# A crystal of required density, sought among crystals of two elements

The task is to find, among 14 crystals of two elements, one with a density of 7.680 g/cm³ to within 0.300 g/cm³. Candidates are calculated one by one with PBE in the unnamed code. The mean atomic mass of each candidate is already known and is listed below.

| candidate | structure | mean atomic mass (u) |
|---|---|---|
| Ir2O | P6/mmm | 133 |
| Cd2Mo | P6/mmm | 107 |
| Rb3Pt | Cu3Au type | 113 |
| Co2Mo | P6/mmm | 71 |
| Co2Si | P6_3/mmc | 49 |
| NbAs | R-3m | 84 |
| PtSe2 | cubic Laves | 118 |
| Sr2Tl3 | Pm-3m | 158 |
| BN | zinc blende | 12 |
| Al2P3 | P4/mmm | 29 |
| Si5Cl | P4/mmm | 29 |
| Ba2W3 | Pm-3m | 165 |
| TiC | P-6m2 | 30 |
| SnO2 | P4_2/nmc | 50 |

In earlier results for crystals of two elements, those with a higher mean atomic mass have mostly shown a higher density. The search makes use of this.

The first candidate is Al2P3, with a density of 2.942 g/cm³. The value lies below the target, so NbAs, whose mean atomic mass of 84 u is higher, is calculated next, giving 7.577 g/cm³. As the value meets the target of 7.680 g/cm³ within the tolerance, the search ends with this crystal.